Choosing among crystals of three elements to match a set band gap

We want to find, among 10 crystals of three elements, one with a band gap of 1.4 eV, give or take 0.1 eV. Candidates are calculated one after another with PBE in VASP 6.6.1. Earlier calculations provide the formation energy for every candidate, shown here.

| candidate | structure | formation energy (eV/atom) |
|---|---|---|
| Cd7SeS6 | R3m | -0.629 |
| Zr2SiN4 | I-42d | -1.325 |
| MgTiPd2 | P4/mmm | -0.621 |
| NaInTe2 | I4/mcm | -0.577 |
| ZrSiO4 | F222 | -3.003 |
| MnFeB2 | Pmn2_1 | -0.454 |
| TaFeSe4 | Cmmm | -0.351 |
| Sc3CuRu2 | P-3m1 | -0.485 |
| SrMg2As2 | P-3m1 | -0.965 |
| MgZn5O6 | Cm | -1.644 |

Among crystals of three elements, a higher formation energy has mostly gone with a smaller band gap in earlier results. We use this to choose the next candidate.

We start with Cd7SeS6, which gives 0.7 eV.

Too low, then, so we look for a lower formation energy and pick SrMg2As2 (-0.965 eV/atom). The result is 1.3 eV.

That makes this the crystal we were after, and the search is complete.